### Searching crystals that contain molybdenum for a wanted density

Among 13 crystals that contain molybdenum, we looked for one with a density of 6.6 g/cm³, within 0.3 g/cm³. The density was calculated with PBE in GPAW 26.7.0, candidate by candidate.

The mean atomic mass did not need calculating. It was known for all candidates, as follows.

\begin{tabular}{lr}
\hline
candidate & mean atomic mass (u) \\
\hline
Ru11Mo (R32) & 100.64 \\
MoSiAs (P4/nmm) & 66.32 \\
Ba2VMoO6 (P4/mmm) & 51.75 \\
TiMoSi (P3m1) & 57.30 \\
Re2MoO9 (Cmmm) & 51.03 \\
Nb2MoN3 (P-3m1) & 53.96 \\
ZrMoSi4 (Cmme) & 49.92 \\
W2MoO9 (Cmmm) & 50.64 \\
W2MoSi3Ge3 (Cm) & 85.09 \\
NbCo2MoSi2 (Pmn2\_1) & 60.48 \\
MoGeSnC (P3m1) & 74.83 \\
TaMo (CsCl type) & 138.45 \\
Ni4WMo3 (P-6m2) & 88.31 \\
\hline
\end{tabular}

For crystals that contain molybdenum, earlier data linked mean atomic mass and density. A higher mean atomic mass mostly came with a higher density. That guided which candidate we tried.

1. First came Nb2MoN3. Its density was 8.5 g/cm³.
2. That was too high. So a crystal with a lower mean atomic mass came next: ZrMoSi4, with 49.92 u. It gave 5.5 g/cm³.
3. Below the target. A crystal with a higher mean atomic mass was needed. We took Re2MoO9 (51.03 u), which gave 5.7 g/cm³.
4. Too low. The next candidate needed a higher mean atomic mass. Ba2VMoO6 had 51.75 u and gave 6.6 g/cm³.

This crystal met the target of 6.6 g/cm³. The search ended.